Goal: a mean nearest-neighbour distance of 2.4702 Å for SiGe2Sn (Fmm2), within 0.0010 Å, by adjusting the biaxial strain in the (001) plane. All runs use PET-OMAD-S in UPET. Runs are possible at 0, +1, +2 and +3 %, and at no settings outside this list.

At 0 %, the first calculation yields 2.4616 Å. At this point the result was too low. It is known that stretching a crystal usually moves its atoms apart, so the next run used +1 % and gave 2.4697 Å. That is within the tolerance, so the search stops here.